We want the mean nearest-neighbour distance of Ge3SnSe2S2 (Pm) to come to 2.5162 Å, within 0.0006 Å, by changing the biaxial strain in the (001) plane. Calculations with rev-vdW-DF2 in VASP 6.6.1 show when it does. Keep in mind that runs can be done at -1.5, 0, +1.5 and +3 % and nowhere in between.

A first run at 0 % gives 2.5083 Å.

Because stretching a crystal usually moves its atoms apart, a value that is too low points to +3 %. That run gives 2.5165 Å. This meets the target within the tolerance, and the search ends.